# A search among films that contain iodine for a chosen electron affinity

The question was which of 9 films that contain iodine has an electron affinity of 4.3 eV, within 0.1 eV. The electron affinity had to be calculated with LDA in VASP for one candidate at a time. The table below lists the band gap of each candidate, as known from earlier calculations.

```
candidate         crystal structure    film  band gap (eV)
InAgAsI(11-20)                  R3m   8.6 Å          1.233
ZnCdSb3I(010)                    Cc  15.0 Å          0.385
Li3ICl2(100)                 I4/mmm   7.8 Å          3.110
CdHgAsI(11-20)                  R3m   8.9 Å          1.139
CsICl2(11-20)                  R-3m  12.0 Å          2.084
Cs2TiIBrCl4(100)               I4mm   7.4 Å          1.506
InCuPI(11-20)                   R3m  10.3 Å          0.855
Hg2AsI(11-20)                   R3m   4.4 Å          1.986
Cs2ICl(11-20)                  R-3m  10.0 Å          3.603
```

Earlier results for films that contain iodine show that those with a larger band gap mostly have a smaller electron affinity. I used this to guide the choice of candidates.

Starting with CdHgAsI(11-20), I obtained an electron affinity of 4.1 eV.

The result being too low, the next candidate was InCuPI(11-20), which has a smaller band gap (0.855 eV). It gave 4.3 eV.

This is the crystal sought. The search took two runs in total.